The question here is which of 14 crystals that contain indium has a band gap of 1.697 eV, within 0.100 eV. We calculate the band gap for one candidate at a time with rSCAN in GPAW 26.7.0. All geometries were relaxed with PBEsol beforehand.

Here are the candidates with their known mean atomic mass:

```
candidate   structure  mean atomic mass (u)
AlGaInP3           Cm                  50.7
Sc2GaInO6       P-3m1                  37.0
InTl2BiF6       Fm-3m                  84.7
Al3InSb4        P-43m                  85.4
In2O3            R-3c                  55.5
Y2GaInO6           R3                  45.8
Ga3InO6            Cm                  42.0
Al2GaInO6          R3                  33.5
InAg3           P-3m1                 109.6
Ga3InO6           R32                  42.0
MnIn2SnTe4      I-42m                 114.2
InAs        rock salt                  94.9
In2CS             R3m                  68.4
InNiSb2         P-4m2                 104.3
```

Earlier results for crystals that contain indium show that those with a higher mean atomic mass mostly have a smaller band gap. We use that to pick the next candidate.

1. First up is InTl2BiF6, with a band gap of 0.361 eV.
2. Too low, so the next candidate should have a lower mean atomic mass. We take AlGaInP3 (50.7 u) and get 1.827 eV.
3. A linear estimate from the last two results points to a mean atomic mass of roughly 53.7 u. The closest remaining candidate is In2O3, at 55.5 u, which gives 1.760 eV.

This is close enough to the target of 1.697 eV, so the search ends with this crystal after three runs.